From 10 crystals that contain hafnium, a crystal is to be identified whose volume per atom is 14.7 Å³, within 0.2 Å³. The volume per atom is obtained one candidate at a time from PBEsol calculations in GPAW.

Already known for all candidates is the mean atomic mass, listed in the table below.

| candidate | mean atomic mass (u) |
|---|---|
| Hf3SnO8 (P-4m2) | 65.18 |
| Hf3Si2GeN8 (Pm) | 55.45 |
| Hf2TiVMo8 (P-4m2) | 101.95 |
| HfTa2Si6 (C222) | 78.77 |
| Zr2HfSnO8 (P-1) | 50.64 |
| Hf2Cu3 (P4/nmm) | 109.52 |
| Zr2HfNbO8 (P-4m2) | 48.49 |
| ZrHf (WC type) | 134.86 |
| HfSiGeN4 (I2_12_12_1) | 47.89 |
| HfNbRuN3 (P3m1) | 69.08 |

Among crystals that contain hafnium, a higher mean atomic mass has in earlier results mostly gone with a larger volume per atom, and the search is guided accordingly.

The search begins with Hf3Si2GeN8. Its volume per atom is calculated to be 13.8 Å³.

The result lies below the target. The next choice is therefore HfNbRuN3, whose mean atomic mass of 69.08 u is higher. Its result is 10.4 Å³.

The rule of thumb fails for HfNbRuN3, whose result moved away from the target. The mean atomic mass is thus not decisive on its own, and further candidates are calculated. As the value falls short of the target, the next candidate should have a higher mean atomic mass. This is Hf2TiVMo8, at 101.95 u, which gives 16.8 Å³.

As the value exceeds the target, the next candidate should have a lower mean atomic mass. This is HfTa2Si6, at 78.77 u, which gives 14.8 Å³.

The result matches the target of 14.7 Å³ within the tolerance, so this crystal is the one looked for, found after four runs.